# The pressure at which TiAl (P4/mmm) reaches the wanted mean nearest-neighbour distance

Our aim was to tune the pressure until the mean nearest-neighbour distance of TiAl (P4/mmm) came within 0.003 Å of 2.785 Å. All runs were done in VASP with PBEsol. Our choice was restricted to the settings we could actually run, which were 0, 2, 4, 6 and 8 GPa.

The run at 6 GPa comes out at 2.753 Å. Since pressure usually brings the atoms closer together and our value was too low, it made sense to try 4 GPa next. That run gave 2.766 Å. The linear estimate from the last two runs is about 1.1 GPa. We used 2 GPa, the nearest available setting, which gives 2.780 Å. We moved in the right direction, just not far enough. Going on to 0 GPa gives 2.795 Å. So the search ends without a match. The results for the neighbouring settings 0 GPa and 2 GPa bracket 2.785 Å, but both are outside the tolerance. We report 2 GPa, which is closest with 2.780 Å. A straight-line estimate between the two gives about 1.3 GPa.